Screening films that contain nitrogen for a chosen ionisation energy

We search 11 films that contain nitrogen for one with an ionisation energy of 4.18 eV, within 0.10 eV. Each candidate is calculated separately with PBE in VASP 6.6.1. Earlier calculations give the mean nearest-neighbour distance of each candidate. They are listed below.

```
candidate,crystal structure,film,mean nearest-neighbour distance (Å)
HgSnPN(11-20),P3m1,3.9 Å,2.1266
Al2GaAs2N(100),Imm2,7.6 Å,2.0755
GaN(110),zinc blende,9.7 Å,1.9247
ScAlN2(11-20),R-3m,9.2 Å,1.9957
Si2CN4(100),Aea2,13.8 Å,1.4903
Y2ScAlN4(11-20),R-3m,8.2 Å,2.1267
InAlN2(110),I-42d,6.7 Å,1.9144
NaNO2(010),Imm2,13.7 Å,1.5637
CsLaNF(11-20),R3m,3.9 Å,2.4297
Sc5GaN6(100),C2/m,6.8 Å,2.1746
Al3GaIn2N6(10-10),P31m,9.9 Å,1.9172
```

For films that contain nitrogen, those with a larger mean nearest-neighbour distance mostly have a lower ionisation energy. We use this to choose the next candidate.

We start with Si2CN4(100), which gives 6.58 eV. Since the result is too high, the next candidate has a larger mean nearest-neighbour distance: ScAlN2(11-20), at 1.9957 Å, giving 3.78 eV. From the last two results, a straight line gives about 1.9235 Å for the mean nearest-neighbour distance. We take GaN(110) (1.9247 Å) and get 5.76 eV. Summary: no hit. Expected mean nearest-neighbour distance: between 1.9247 Å and 1.9957 Å, based on the results and the search rule. Untried candidates in that range: none. Closest result: ScAlN2(11-20), with 3.78 eV.